## Search over biaxial strain in the (100) plane for a set minimum direct gap in CsPbIBr2 (P4/mmm)

The target is a minimum direct gap of 1.242 eV for CsPbIBr2 (P4/mmm), with a tolerance of 0.005 eV. The setting varied is biaxial strain in the (100) plane. Each run is a PBEsol calculation in GPAW 26.7.0. Calculations can be run at -0.8, 0, +0.8 and +1.6 % and at no other settings.

The first calculation is done at 0 %. It gives 1.180 eV.

The value is below the target. A second run at +1.6 % is needed to find the direction. It gives 1.242 eV.

The result meets the target within the tolerance. No further runs are needed.